## A target maximum gap near the Fermi level among point defects in crystals that contain germanium

The aim is a crystal with a maximum gap near the Fermi level of 0.27 eV, within 0.05 eV, chosen from 11 point defects in crystals that contain germanium. Candidates are calculated one by one with LAK in VASP 6.6.1.

Here is the distance to the site's neighbours of each candidate, as found in earlier calculations.

| candidate | crystal structure | defect | mean distance to neighbours (Å) |
|---|---|---|---|
| GeS2 | – | 25% In, sheet | 2.47 |
| Si6Ge5C | Cm | 20% P | 2.31 |
| Si2GeSn | R3m | As-doped, cell of 28 atoms | 2.47 |
| SiGe | Imm2 | Sn-doped, cell of 32 atoms | 2.57 |
| SiGe3O8 | Cmmm | Bi-doped, cell of 24 atoms | 2.15 |
| Si7Ge | P-43m | P-doped, cell of 32 atoms | 2.35 |
| Si6Ge5Sn | P3m1 | 5.56% Ga | 2.48 |
| SiGeSnN4 | Pm | Ga-doped, cell of 28 atoms | 1.91 |
| Sc2Ge2S5 | – | 20% As, sheet | 2.68 |
| Ge3N4 | P6_3/m | 16.7% Ag | 2.10 |
| GeSn3O8 | P2 | Sb-doped, cell of 24 atoms | 2.03 |

Within point defects in crystals that contain germanium, earlier results point to a trend: the distance to the site's neighbours and the maximum gap near the Fermi level mostly move in opposite directions. I choose the next candidate with this in mind. The first candidate is Sb-doped GeSn3O8. It gives 1.68 eV. Too high, then. I move to Sc2Ge2S5 with 20% As, whose distance to the site's neighbours is larger at 2.68 Å, and get 0.25 eV. This is near enough to 0.27 eV, and I take this crystal as the one sought.